Find, with LDA in CP2K, the share of Ge replaced by Sn that gives GeTe (R3m) a maximum zone-centre vibration frequency of 121.46 cm⁻¹ within 2.00 cm⁻¹. Runs are possible only at 0, 25, 50, 75 and 100 %.

The run at 25 % comes out at 137.17 cm⁻¹. Too high, but which way to go is not yet known. At 0 %: 138.58 cm⁻¹. The last step led away from the target. The other side, at 50 %, gives 129.15 cm⁻¹.

The last two runs, joined by a straight line, point to about 91 %. At 100 %, the closest available, the result is 90.80 cm⁻¹. Since the target falls between 50 % and 100 %, the run at 75 % follows and gives 120.28 cm⁻¹. This lies within the tolerance. Done after five runs.